Which of 9 crystals that contain oxygen has a band gap of 4.553 eV, within 0.200 eV? The band gap is calculated with mBJ in VASP for one candidate at a time. Structures: relaxed with LDA prior to these calculations. The mean atomic mass of each candidate is already known:

```
candidate  structure  mean atomic mass (u)
MgSiO3           R-3                 20.08
HfTiMoO6        P3m1                 46.48
SiSnCO6           P2                 28.31
Al2O3           C2/m                 20.39
Na2SeO4         Fddd                 26.99
LiAlO2          R-3m                 16.48
MgZn2O3         Imm2                 33.84
CaMgSi2O6       C2/c                 21.65
Mg2Zn3O5          Cm                 32.47
```

For crystals that contain oxygen, earlier results indicate that band gaps mostly fall as mean atomic masses rise. Candidates are chosen accordingly.

1. The first candidate is Al2O3, with a band gap of 6.724 eV.
2. Above target. SiSnCO6, whose mean atomic mass is higher at 28.31 u, gives 5.090 eV.
3. From a straight line through the last two points, the target corresponds to a mean atomic mass of about 30.91 u. Mg2Zn3O5, at 32.47 u, comes nearest among those left and yields 3.405 eV.

Outcome: no match. Expected mean atomic mass: 28.31 u to 32.47 u, based on results to date and the rule guiding the search. Untried candidates in this interval: none. Closest: SiSnCO6, at 5.090 eV. Total: three runs.